SiO2 (rutile): the biaxial strain in the (001) plane that gives a chosen volume per atom

This search looks for the biaxial strain in the (001) plane that gives SiO2 (rutile) a volume per atom of 7.90 Å³, within 0.02 Å³. All runs use PBE in VASP. The available settings are -3.6, -2.4, -1.2 and 0 %. No others can be run.

At -3.6 %, the first calculation gives 7.63 Å³. The result is too low. From physics, stretching a crystal usually gives it more volume. That points to -1.2 % as the next setting. -1.2 % gives 7.90 Å³. The target was 7.90 Å³. This result is within the tolerance. No further runs are needed.